A band gap of 3.32 eV, to within 0.10 eV, is the aim of a search among 8 crystals that contain germanium. Candidates are calculated one at a time with PBE+D3(BJ) in SIESTA. Prior to these calculations, the structures had been relaxed with PBE.

The table below gives the mean atomic mass, which is known beforehand for each candidate.

| candidate | structure | mean atomic mass (u) |
|---|---|---|
| Si2Ge3SnN8 | Pm | 36.06 |
| Ge3N4 | P6_3/m | 39.13 |
| Ga4GeS8 | C2/m | 46.77 |
| Si2GeN4 | Pm | 26.40 |
| Si3Ge3N8 | C2 | 29.59 |
| GeO2 | P3_221 | 34.88 |
| MgGeN2 | P3m1 | 31.24 |
| Sr2Ge | Pnma | 82.62 |

It is known from earlier results for crystals that contain germanium that the band gap is mostly smaller when the mean atomic mass is higher. The search is directed accordingly.

As the first candidate, Ge3N4 is calculated, and its band gap comes out as 1.90 eV. The value lies below the target. The next candidate, Si2GeN4 (Pm), has a lower mean atomic mass (26.40 u) and yields 3.43 eV. From a linear estimate through the last two results, the target corresponds to a mean atomic mass of about 27.32 u. The closest remaining candidate is Si3Ge3N8, with 29.59 u, which yields 2.79 eV. The search was stopped after three runs. A mean atomic mass between 26.40 u and 29.59 u is indicated for the wanted crystal, but none of the remaining candidates lies in that interval. The nearest value, 3.43 eV, was found for Si2GeN4 (Pm).